Matching a desired transverse speed of sound across crystals that contain molybdenum

To find which of 13 crystals that contain molybdenum reaches a transverse speed of sound of 4.227 km/s within 0.090 km/s, the candidates are calculated one after another with UPET at the PET-OMAD-S level.

As a starting point, the volume per atom of every candidate is available from earlier calculations, and these values are given in the following table.

```json
[
  {"candidate": "GaMoAs", "structure": "I4mm", "volume per atom (Å³)": 14.92},
  {"candidate": "NbMo2", "structure": "I4/mmm", "volume per atom (Å³)": 15.99},
  {"candidate": "Rb2MoO4", "structure": "spinel", "volume per atom (Å³)": 19.32},
  {"candidate": "Ta2Mo", "structure": "Fmmm", "volume per atom (Å³)": 16.80},
  {"candidate": "Mo2Si5C7", "structure": "R3m", "volume per atom (Å³)": 10.96},
  {"candidate": "TiRuMo2CN", "structure": "Pmm2", "volume per atom (Å³)": 11.70},
  {"candidate": "WMo3N4", "structure": "C2/m", "volume per atom (Å³)": 9.83},
  {"candidate": "WMoSi3Ge", "structure": "Amm2", "volume per atom (Å³)": 13.70},
  {"candidate": "NbMo2", "structure": "CdI2 type", "volume per atom (Å³)": 15.96},
  {"candidate": "TaWMo2N4", "structure": "Pmm2", "volume per atom (Å³)": 10.13},
  {"candidate": "InMo3S3", "structure": "P6_3/m", "volume per atom (Å³)": 19.00},
  {"candidate": "TaMoN2", "structure": "Pmm2", "volume per atom (Å³)": 10.26},
  {"candidate": "Mo3B2C", "structure": "Amm2", "volume per atom (Å³)": 10.77}
]
```

Since earlier results for crystals that contain molybdenum show that those with a larger volume per atom mostly have a lower transverse speed of sound, the volume per atom of each candidate offered a guide to where its transverse speed of sound would lie. The search starts with TiRuMo2CN, for which the calculation gives 3.689 km/s. Too low a result leads next to WMo3N4, whose volume per atom of 9.83 Å³ is smaller, and the calculation gives 4.232 km/s. This crystal is therefore the one that was sought, and the search ended there.